Among 12 crystals that contain zinc, we are looking for one with a minimum direct gap of 3.660 eV, within 0.100 eV. We compute the minimum direct gap for one crystal after another, using PBEsol in SIESTA. The crystal structures were relaxed beforehand with r2SCAN, and these calculations start from those structures.

For every candidate we already know the mean atomic mass, listed below.

```json
[
  {"candidate": "Mg5Zn2O7", "structure": "C2/m", "mean atomic mass (u)": 26.02},
  {"candidate": "ZnCd4Se2S3", "structure": "R3m", "mean atomic mass (u)": 76.91},
  {"candidate": "Zn2Si2SbAsP2", "structure": "P1", "mean atomic mass (u)": 55.70},
  {"candidate": "MgZn4O5", "structure": "I4/mmm", "mean atomic mass (u)": 36.58},
  {"candidate": "Cs2ZnBr4", "structure": "Pnma", "mean atomic mass (u)": 92.97},
  {"candidate": "Zn8Te7Se", "structure": "Pmm2", "mean atomic mass (u)": 93.45},
  {"candidate": "ZnS", "structure": "wurtzite", "mean atomic mass (u)": 48.72},
  {"candidate": "Zn5TeSeS3", "structure": "Imm2", "mean atomic mass (u)": 62.97},
  {"candidate": "Mg2Zn3O5", "structure": "Imm2", "mean atomic mass (u)": 32.47},
  {"candidate": "Zn2As2O7", "structure": "C2/m", "mean atomic mass (u)": 35.69},
  {"candidate": "Zn2HgTe3", "structure": "P1", "mean atomic mass (u)": 119.02},
  {"candidate": "Sc4ZnAs4S", "structure": "R3m", "mean atomic mass (u)": 57.70}
]
```

Earlier results for crystals that contain zinc show that those with a higher mean atomic mass mostly have a smaller minimum direct gap, and we use this to guide the choice. We begin with Zn2Si2SbAsP2. The calculation gives 0.816 eV. As the result falls short of the target, Mg5Zn2O7, with a lower mean atomic mass of 26.02 u, is calculated next and gives 3.646 eV. This is the one, so we stop the search here.